VWN2 (Imm2): setting the volume per atom by means of strain along [100] under uniaxial stress

The question addressed here is which strain along [100] under uniaxial stress gives VWN2 (Imm2) a volume per atom of 9.360 Å³, with a tolerance of 0.009 Å³. The answer is obtained from PBE calculations in VASP. Calculations are available only at the following settings: -3, -2, -1 and 0 %.

The first run, at 0 %, gives 9.532 Å³.

At this stage the result is too high. It is known that stretching a crystal usually gives it more volume. The search therefore moves to -2 %, where the calculated value is 9.416 Å³.

A linear estimate based on the last two results places the target near -3.0 %. The run is made at the closest available setting, -3 %, and yields 9.357 Å³.

This is sufficiently close to 9.360 Å³, and the search concludes at this point.